The aim of this search is to find the biaxial strain in the (001) plane at which the minimum direct gap of ZnCd2S3 (C2) reaches 1.294 eV, within 0.007 eV. Each run is a PBE calculation in CP2K 2026.2. The crystal structures used here were relaxed beforehand with PBEsol. Runs are available only at the following settings: -1, 0, +1 and +2 %.

The first run, at 0 %, gives 1.371 eV.

This is above the target, and a single run does not show which way to move, so a second run is made at +1 %. It gives 1.298 eV. This result is within the tolerance, so the search ends here.